We sought the crystal among 10 crystals that contain arsenic whose effective hole mass is 0.28 mₑ, within 0.01 mₑ. The effective hole mass was calculated for one candidate at a time with PBEsol in the unnamed code. The following table reports, for each candidate, the minimum direct gap obtained in earlier calculations.

\begin{tabular}{lrr}
\hline
candidate & structure & minimum direct gap (eV) \\
\hline
Al4CdAs4S & R3m & 1.5 \\
Ga6AsN5 & P31m & 1.0 \\
Al4AsP3 & Cm & 1.6 \\
Ga5As3P2 & R3m & 0.8 \\
Al4SbAs2P & R3m & 0.7 \\
Al7SbAs6 & R3m & 0.8 \\
CaInAsO & P6\_3mc & 0.8 \\
Ga3In4AsP6 & Cm & 0.7 \\
AlGa2Sb2As & Imm2 & 0.5 \\
AlGa3As2P2 & Cm & 1.2 \\
\hline
\end{tabular}

For crystals that contain arsenic, earlier results indicate that the effective hole mass is mostly larger where the minimum direct gap is larger. The choice of candidates follows this trend.

For the first candidate, Al4AsP3, the effective hole mass came out as 0.32 mₑ. The last result exceeded the target. We therefore moved to a smaller minimum direct gap and calculated Al4CdAs4S (1.5 eV), obtaining 0.28 mₑ. It is therefore the crystal that was looked for. The search required two runs.